# Identifying a crystal with a target work function among films that contain magnesium

The task was to identify which of 9 films that contain magnesium has a work function of 3.7 eV within 0.1 eV. The work function was computed successively for individual candidates with r2SCAN in the unnamed plane-wave code.

The mean nearest-neighbour distance of each candidate, known from earlier calculations, is listed in the following table.

| candidate | crystal structure | film | mean nearest-neighbour distance (Å) |
|---|---|---|---|
| Mg2Si(311) | antifluorite | 5.7 Å | 2.5256 |
| MgCuO3(0001) | R-3 | 18.2 Å | 1.9088 |
| MgZnO2(100) | Cmmm | 15.7 Å | 1.9201 |
| MgZn4O5(100) | C2/m | 8.7 Å | 1.9759 |
| MgNb2S4(100) | Pnnm | 11.5 Å | 2.4615 |
| Mg2TaPt3(101) | P4/mmm | 11.1 Å | 2.6938 |
| Mg3ZnIn2(010) | P-62m | 9.9 Å | 2.9335 |
| Mg2Al21Ag5(11-20) | – | 10 Å, Mg at the surface | 2.7456 |
| MgAl5(010) | C2/m | 5.8 Å | 2.7978 |

The choice of candidates was guided by earlier results for films that contain magnesium, in which a larger mean nearest-neighbour distance mostly goes with a smaller work function.

1. We began with MgCuO3(0001), for which the work function is 7.7 eV.
2. As the result exceeds the target, we turned to a crystal with a larger mean nearest-neighbour distance, namely Mg3ZnIn2(010) (2.9335 Å), which yields 3.6 eV.

This crystal thus satisfies the target of 3.7 eV within the tolerance and is the one sought.